### The share of Br replaced by I at which CsBr (CsCl type) reaches a target band gap

For CsBr (CsCl type), we search for the share of Br replaced by I that gives a band gap of 4.92 eV within 0.01 eV. The calculations use HSE06@PBE in GPAW. A relaxation with PBEsol provides the crystal structures used here. The available settings are 0, 25, 50, 75 and 100 %, and no others.

A first calculation at 0 % gives 5.74 eV.

A first result above the target at the outermost setting leaves only one direction open. The search therefore turns to 25 % and finds 5.27 eV.

A linear estimate from the last two runs places the target near 44 %. We run at 50 %, the closest setting available, and obtain 4.96 eV.

The last step goes the right way but not far enough, so we continue to 75 % and obtain 4.95 eV.

Continuing in the same direction, we calculate at 100 % and get 4.92 eV.

The result meets the target within the tolerance, and the search stops after five runs.